### Which biaxial strain in the (001) plane gives WMoO6 (P4cc) the minimum direct gap we want?

At which biaxial strain in the (001) plane does the minimum direct gap of WMoO6 (P4cc) reach 0.78 eV, within 0.01 eV? I answer this with PBEsol calculations in Quantum ESPRESSO 7.5. I can only run the calculations at -1, -0.5, 0, +0.5 and +1 %, so the answer must be picked from these settings.

My first run, at 0 %, gives 0.83 eV. Since the result is too high and one run shows no direction, I add a run at +0.5 %. It gives 0.78 eV. That is within the tolerance, which ends the search.